The aim was a lattice parameter a of 12.6903 Å for ReMoO5 (Cc), to within 0.0040 Å, by adjusting the pressure. The calculations used PBE in SIESTA. The available settings are limited to 0, 2, 4 and 8 GPa, so the answer has to be taken from among these.

At 0 GPa, the calculation gives 12.7639 Å. At this point the result is too high. It is known that pressure usually shortens the lattice parameters, so the search moves to 4 GPa. This gives 12.7225 Å. Linearly, the target would be reached at about 7.1 GPa. The nearest setting available is 8 GPa, and it yields 12.6894 Å. The result is within the tolerance, which ends the search after three runs.